This section looks for the pressure at which the lattice parameter a of Nb3Sn (Pm-3n) comes to 5.2106 Å (to within 0.0050 Å). The calculations use PET-MAD-S 1.6 in UPET 0.3.1. Runs are possible at 0, 3, 6 and 9 GPa and at no other settings.

The search starts at 0 GPa. The result there is 5.3157 Å. The current value is too high. It is known that pressure usually shortens the lattice parameters, so the appropriate next step is 6 GPa, for which the value is 5.2419 Å.

The last two points, joined by a straight line, reach the target at about 8.5 GPa. The closest available setting, 9 GPa, gives 5.2086 Å. That is close enough to the target to count, and the search ends here.